## Searching crystals that contain silver for a given width of the top valence band

The question here is which of 14 crystals that contain silver has a width of the top valence band of 2.77 eV, within 0.09 eV. We calculate the width of the top valence band one candidate at a time with PBEsol in the unnamed plane-wave code. Each candidate's shortest interatomic distance is already known from earlier calculations, and the table collects them:

| candidate | structure | shortest distance (Å) |
|---|---|---|
| AgNbO3 | cubic perovskite | 1.975 |
| Cs2AgBiBr6 | Fm-3m | 2.752 |
| GaAgSe2 | chalcopyrite | 2.426 |
| Ag2S | Cmcm | 2.392 |
| AgGaS2 | chalcopyrite | 2.289 |
| CrAgSe2 | R3m | 2.489 |
| CrAgO2 | R-3m | 1.975 |
| RhAgO2 | R-3m | 2.027 |
| AgRhS2O8 | C2/m | 1.451 |
| AgI | rock salt | 2.992 |
| AgI | zinc blende | 2.793 |
| TaAgO3 | R-3c | 1.990 |
| CoAgO2 | P6_3/mmc | 1.904 |
| BaAg2GeS4 | I-42m | 2.224 |

Earlier results give a useful rule for crystals that contain silver: where the shortest interatomic distance is larger, the width of the top valence band is mostly larger as well. We let this guide the choice.

1. Starting with AgRhS2O8, the width of the top valence band is 0.64 eV.
2. As the result falls short of the target, CrAgSe2, with a larger shortest interatomic distance of 2.489 Å, is calculated next and gives 1.85 eV.
3. This is below the target. The next crystal is AgI (rock salt), whose shortest interatomic distance of 2.992 Å is larger. It gives 2.78 eV.

This is the one, so we stop the search here.